This entry records a search for the biaxial strain in the (11-20) plane that brings the mean nearest-neighbour distance of VMoC (P3m1) to 2.040 Å, with a tolerance of 0.001 Å. Each run uses PBE in Quantum ESPRESSO. Runs can be carried out at -1, -0.5, 0, +0.5 and +1 %, and nowhere in between.

Starting at 0 %, the result is 2.056 Å. At this stage the result is too high. It is known that stretching a crystal usually moves its atoms apart, so the search moved to -0.5 %, which gave 2.048 Å. The last two runs, joined by a straight line, reach the target at approximately -1.00 %. The next run is therefore at -1 %, which gives 2.040 Å. As this is within the tolerance around the target, the search ends.